The aim here is to find at which strain along the line at right angles to a shortest lattice vector under uniaxial stress the electron affinity of InB2N3 (single layer) comes to 2.235 eV, within 0.005 eV. I answer this with LDA calculations in Quantum ESPRESSO 7.5. Calculations can be carried out only at the following settings: 0, +0.75, +1.5 and +3 %.

I started the search at 0 %, which gave 2.214 eV. My first run, at an end of the range of settings, fell short of the target. With every remaining setting on one side of it, I continued with +0.75 % and obtained 2.238 eV. This lies within the tolerance around the target of 2.235 eV, so I ended the search after two runs. Interpolating between the runs, exactly 2.235 eV would be reached at about +0.656 %.